Among 8 crystals that contain zinc, one was sought with an elastic constant C11 of 135 GPa, within 4 GPa. The r2SCAN calculations, run in the unnamed plane-wave code, took one candidate at a time.

For each candidate, the mean nearest-neighbour distance was known from previous calculations. These values are collected in the following table.

| candidate | mean nearest-neighbour distance (Å) |
|---|---|
| ZnAl2O4 (spinel) | 1.92 |
| Zn4SeS3 (P3m1) | 2.35 |
| MgZn2O3 (P6_3mc) | 1.97 |
| K2ZnCdP2 (P-6m2) | 2.80 |
| HfZn2 (cubic Laves) | 2.72 |
| Zn2TeSe (R3m) | 2.50 |
| CaZnO2 (P-6m2) | 2.17 |
| ZnAlPSe (R3m) | 2.37 |

For crystals that contain zinc, earlier results suggested that a larger mean nearest-neighbour distance usually meant a lower elastic constant C11, so the search followed that lead.

1. MgZn2O3 was calculated first. Its elastic constant C11 came to 209 GPa.
2. That was too high, so the next candidate had a larger mean nearest-neighbour distance: Zn4SeS3, with 2.35 Å. It gave 122 GPa.
3. With the result too low, the next pick was CaZnO2, whose mean nearest-neighbour distance was smaller at 2.17 Å. It gave 145 GPa.

The search ended without a match. Judging by the results so far and the rule that had guided the search, the crystal we wanted should have had a mean nearest-neighbour distance between 2.17 Å and 2.35 Å, yet none of the untried candidates fell in that range. The closest result, after three runs, was that of CaZnO2, at 145 GPa.